## Finding a crystal with a wanted density among crystals of three elements

Using PBE+D3(BJ) in GPAW, we calculate the density of 13 crystals of three elements one at a time until we find one at 5.0 g/cm³, within 0.2 g/cm³. The following table lists the mean atomic mass of each candidate, known before the search.

<table>
<tr><th>candidate</th><th>structure</th><th>mean atomic mass (u)</th></tr>
<tr><td>WSeS</td><td>P-6m2</td><td>98.3</td></tr>
<tr><td>GePbAs2</td><td>P3m1</td><td>107.4</td></tr>
<tr><td>W2SeS3</td><td>Pmn2_1</td><td>90.5</td></tr>
<tr><td>CdSbTe3</td><td>C2/m</td><td>123.4</td></tr>
<tr><td>MoAsF</td><td>P-6m2</td><td>63.3</td></tr>
<tr><td>Hf5Se4S6</td><td>P3m1</td><td>93.4</td></tr>
<tr><td>LiBiS2</td><td>P4/mmm</td><td>70.0</td></tr>
<tr><td>GeSeS</td><td>P-3m1</td><td>61.2</td></tr>
<tr><td>CaCu2P2</td><td>I4/mmm</td><td>45.8</td></tr>
<tr><td>ZrNbSe4</td><td>P-3m1</td><td>83.3</td></tr>
<tr><td>ZrHfCl8</td><td>P2</td><td>55.3</td></tr>
<tr><td>NbWTe4</td><td>Pmn2_1</td><td>131.2</td></tr>
<tr><td>WMoTe4</td><td>Cm</td><td>131.7</td></tr>
</table>

We let earlier results guide the search. For crystals of three elements, those with a higher mean atomic mass have mostly shown a higher density. A first run for MoAsF yields 6.8 g/cm³. Since the value is too high, we picked CaCu2P2, which has a lower mean atomic mass of 45.8 u. The result is 5.0 g/cm³. With this value inside the tolerance, the search is complete and this crystal is the answer.